Locating the strain along [111] under uniaxial stress at which LiZnN (half-Heusler) attains a given volume per atom

We seek the strain along [111] under uniaxial stress at which the volume per atom of LiZnN (half-Heusler) equals 9.604 Å³ to within 0.005 Å³. The calculations use SCAN as implemented in VASP 6.6.1. Runs are limited to -1, -0.5, 0, +0.5 and +1 %, and no intermediate settings are available.

The initial calculation at 0 % yields 9.580 Å³. Physically, stretching a crystal usually gives it more volume. As the value so far is too low, the next run was made with +1 %, which yields 9.629 Å³. Drawing a straight line through the two most recent points gives about +0.49 % for the target. The closest setting we can use is +0.5 %, and it yields 9.605 Å³. This lies within the tolerance, and the search is complete after three runs in total.